## Finding a crystal with a set minimum direct gap among crystals that contain caesium

Among 9 crystals that contain caesium, we looked for a minimum direct gap of 2.42 eV to within 0.07 eV, calculating one candidate at a time with PBEsol+D3(BJ) in SIESTA. We did not relax the structures again. They had been relaxed earlier with PBE. The table below gives the known mean atomic mass of each candidate.

| candidate | mean atomic mass (u) |
|---|---|
| Cs2SnPbI6 (P4/mmm) | 135.3 |
| CsLiH4SO5 (Cm) | 21.3 |
| CsCuH4SO5 (Cm) | 26.0 |
| CsInBrF2 (Imm2) | 73.1 |
| CsKH4SO5 (Cm) | 24.0 |
| CsTlBrF2 (Imm2) | 91.0 |
| CsGaBrF2 (Imm2) | 64.1 |
| CsAlBrF2 (Imm2) | 55.6 |
| CsAgH4SO5 (Cm) | 29.7 |

The choice followed earlier results for crystals that contain caesium, in which a higher mean atomic mass was mostly accompanied by a smaller minimum direct gap. The first candidate was Cs2SnPbI6, and its minimum direct gap came out as 0.79 eV. This was too low, so a crystal with a lower mean atomic mass came next: CsTlBrF2, whose mean atomic mass is 91.0 u. It gave 2.41 eV. That matched the target of 2.42 eV, and no further crystals were checked.